For GaN (wurtzite), where does the band gap hit 2.98 eV, to within 0.01 eV, as we vary the strain along [11-20] under uniaxial stress? We find out with G0W0@PBE in VASP 6.6.1. The starting point is a set of structures relaxed with PBEsol, a different method from the one behind these results. We're limited here, because the only settings available for a run are 0, +0.5, +1 and +1.5 %.

Beginning at +1.5 %, the result is 2.95 eV. An extreme setting was tried first, and its value is too low. The search therefore moves to the remaining side, starting with +0.5 %, which yields 3.01 eV. The linear estimate from the last two runs is about +1.00 %. We take +1 %, as close as we can get, which gives 2.98 eV. That is close enough, and with three runs made the search is finished.